Search for a target minimum direct gap among crystals that contain nitrogen

Which of 10 crystals that contain nitrogen has a minimum direct gap of 3.3 eV, within 0.1 eV? To answer this, the minimum direct gap is calculated for one candidate at a time with AM05 in VASP 6.6.1. The calculations start from structures previously relaxed with PBEsol.

Known values of the mean atomic mass for all candidates appear in the table below.

| candidate | structure | mean atomic mass (u) |
|---|---|---|
| Al3InN4 | I4/mmm | 31.5 |
| Al2GaBN4 | P3m1 | 23.8 |
| AlIn2BN4 | Cm | 40.4 |
| Zr3N2O3 | Cmc2_1 | 43.7 |
| Y3ScGa2N6 | Cm | 44.6 |
| ScGa2B3N6 | Cm | 25.1 |
| Sc3InN4 | I4/mmm | 38.2 |
| Sc4InN5 | I4/m | 36.5 |
| NaLi2Sc3N3Cl3 | Cm | 26.7 |
| Y3InN4 | I4/mmm | 54.7 |

Guided by earlier results for crystals that contain nitrogen, in which a higher mean atomic mass mostly came with a smaller minimum direct gap, the search picks its candidates accordingly.

As a starting point, Y3ScGa2N6 is calculated, giving a minimum direct gap of 1.8 eV.

The value is below the target. Moving to a lower mean atomic mass, the search turns to Al3InN4 (31.5 u), which gives 3.2 eV.

The result matches the target of 3.3 eV within the tolerance, so this is the crystal that was looked for.